For Al2AsP (R3m), which pressure gives a mean nearest-neighbour distance of 2.338 Å, within 0.002 Å? I find out by running revPBE+D3(BJ) calculations in CP2K. Runs are available at 0, 1.5, 3 and 6 GPa and at no other setting.

The first calculation is at 0 GPa. It gives 2.364 Å. The current result is too high. I use the fact that pressure usually brings the atoms closer together to choose the side, and run 1.5 GPa. The result is 2.351 Å.

The linear estimate from the last two runs is about 3.0 GPa. I use 3 GPa, the nearest available setting, which gives 2.339 Å. Close enough: the search finishes here, after three runs in total.